There are 9 crystals that contain scandium to choose from. We want one with an effective hole mass of 1.93 mₑ, give or take 0.06 mₑ. Each candidate is calculated in turn with WC in SIESTA 5.4.2. These calculations start from structures that were already relaxed with r2SCAN.

The minimum direct gap of every candidate is already known from earlier calculations. Here they are.

\begin{tabular}{lr}
\hline
candidate & minimum direct gap (eV) \\
\hline
Sc4Cu4Se7S (Imm2) & 1.4 \\
ScInN2 (P3m1) & 1.0 \\
YScInN3 (I4mm) & 0.6 \\
Y3Sc2InN6 (P3m1) & 1.1 \\
KScSiO4 (P6\_3) & 4.5 \\
YSc2InN4 (Pmm2) & 0.7 \\
ScNbPb2O6 (Amm2) & 2.7 \\
Sc2BN3 (P3m1) & 2.2 \\
Sc5BN6 (R32) & 2.0 \\
\hline
\end{tabular}

The choice follows a trend seen in earlier results for crystals that contain scandium. In these crystals, the effective hole mass mostly rises with the minimum direct gap. A larger minimum direct gap usually means a larger effective hole mass.

We start with ScInN2. The result is 0.53 mₑ. Too low. ScNbPb2O6 has a larger minimum direct gap, namely 2.7 eV, so it comes next. It gives 0.60 mₑ. That falls short. Next is KScSiO4, whose minimum direct gap is larger at 4.5 eV. The calculation yields 2.67 mₑ. The search has not found the crystal it was after. Its minimum direct gap should be between 2.7 eV and 4.5 eV, judging by the results so far and by the rule that steered the search. None of the candidates not yet tried lies there. The nearest result was for KScSiO4, at 2.67 mₑ.